Finding one of the films with (010) faces with the wanted net spin moment per atom

The question for this part of the work was which of 10 films with (010) faces reaches a net spin moment per atom of 0.88 μB, within 0.03 μB. We answered it with LDA calculations in SIESTA, one candidate after another. The structures used here were relaxed beforehand with PBEsol.

For each of the candidates, the density of states near the Fermi level is available from previous calculations, as shown below.

```
candidate        crystal structure                     film  DOS within 0.2 eV of the Fermi level (states/eV per atom)
Fe3Te4S2(010)                    –    9 Å, S at the surface                                                       0.69
FeTe2(010)                       –   9 Å, Te at the surface                                                       1.03
Co3PdPt2O6(010)               C2/m                    8.4 Å                                                       0.62
Fe3CoNiPd(010)                Amm2                    7.3 Å                                                       1.07
NbMn(010)                     Cmmm                   13.4 Å                                                       1.18
Fe2Sb3As(010)                    –  13 Å, As at the surface                                                       0.67
Zr2VN3(010)                   Immm                    8.9 Å                                                       0.54
RbCuBr3(010)                  Pbcn                   18.3 Å                                                       0.72
CrSb2(010)                    Pnnm                   16.9 Å                                                       0.78
FeNiB(010)                    Ima2                   10.0 Å                                                       0.84
```

Within films with (010) faces, earlier results show the density of states near the Fermi level and the net spin moment per atom rising together for the most part, with a higher density of states near the Fermi level mostly meaning a larger net spin moment per atom, and this informed the order of the search.

The first candidate was Zr2VN3(010), whose net spin moment per atom came out as 0.00 μB. The result was too low. We therefore chose a candidate with a higher density of states near the Fermi level, CrSb2(010) with 0.78 states/eV per atom, and obtained 0.86 μB. The search therefore stopped with this crystal as the one being looked for.